At which pressure does the lattice parameter c of AlGa6SbAs6 (Cm) equal 12.237 Å, within 0.010 Å? GFN1-xTB calculations in tblite are used to answer this. Runs are available at 0, 1, 2 and 4 GPa and at no intermediate or further settings.

The first run, at 0 GPa, gives 12.309 Å.
The result so far is too high. Since pressure usually shortens the lattice parameters, the next run used 2 GPa, which gave 12.180 Å.
A straight line through the last two runs reaches the target at about 1.1 GPa. The nearest available setting is 1 GPa, which gives 12.242 Å.
Since this is close enough to 12.237 Å, the search is complete.